The aim is to find, among 9 films that contain aluminium, one with an electron affinity of 3.86 eV within 0.02 eV. Candidates are calculated one by one using PBE in VASP.

Values of band gap from earlier calculations are available for all candidates:

\begin{tabular}{lrrr}
\hline
candidate & crystal structure & film & band gap (eV) \\
\hline
Al2InAs3(11-20) & P3m1 & 4.2 Å & 1.83 \\
Al3InO6(100) & – & 12 Å, In at the surface & 3.05 \\
AlIn2Cu3O6(010) & C2/m & 9.6 Å & 0.30 \\
AlGa2SbPN(010) & – & 7 Å, Sb at the surface & 1.49 \\
AlCuNCl(11-20) & P3m1 & 9.7 Å & 1.35 \\
AlGa3As2P2(010) & Cm & 6.0 Å & 0.42 \\
Al3Ga2As3P2(100) & Imm2 & 8.0 Å & 1.23 \\
Al3GaAs3P(11-20) & R3m & 8.0 Å & 1.18 \\
Al3Ga2InSb6(100) & C2 & 20.0 Å & 0.60 \\
\hline
\end{tabular}

For films that contain aluminium, earlier calculations indicate that a smaller electron affinity mostly accompanies a larger band gap. The candidates are ranked accordingly.

First, Al2InAs3(11-20) is calculated, giving 3.63 eV. Too low. The next choice is AlCuNCl(11-20), whose band gap of 1.35 eV is smaller, and it yields 3.79 eV. A linear estimate from the last two results suggests a band gap of roughly 1.14 eV. The nearest remaining candidate is Al3GaAs3P(11-20), at 1.18 eV, which yields 4.16 eV. From the last two results, a linear estimate places the target at about 1.32 eV in band gap. Among those left, Al3Ga2As3P2(100) is nearest, with 1.23 eV, and returns 4.12 eV. The search ends here without a match. On the basis of the results so far and the rule guiding the search, the wanted crystal should have a band gap between 1.23 eV and 1.35 eV, but none of the candidates not yet calculated falls in that range. The closest result was that of AlCuNCl(11-20), at 3.79 eV.